### The search for a specified volume per atom among crystals of three elements

Using PBE in the unnamed plane-wave code, we calculate the volume per atom of one candidate after another from 12 crystals of three elements until one comes within 1.0 Å³ of 37.3 Å³.

The mean atomic mass is already known for every candidate and is listed in the table below.

```
candidate  structure  mean atomic mass (u)
ZrGaH4        P4/mmm                 27.50
PdRu2B4         Immm                 50.26
TiOs4Sb        F-43m                155.09
In2TeS         P-6m2                 97.32
InCuO         P4/nmm                 64.79
In4Bi3P        I-42m                139.65
Al3Si2N3        Pmm2                 22.39
SrTaO2        P4/mmm                 75.14
Zr4ZnPd        F-43m                 89.45
LiGaO         P4/mmm                 30.89
Sn4SeS3           Pm                 81.25
Nb2SnSe       P4/mmm                 95.87
```

Among crystals of three elements, a higher mean atomic mass has mostly gone together with a larger volume per atom in earlier results, and this is used to choose among the candidates.

Starting with Al3Si2N3, we obtain a volume per atom of 12.6 Å³. Since the value falls short of the target, the next candidate should have a higher mean atomic mass. This is Nb2SnSe, at 95.87 u, which yields 37.4 Å³. This is the crystal that was sought, so the search stops after two runs.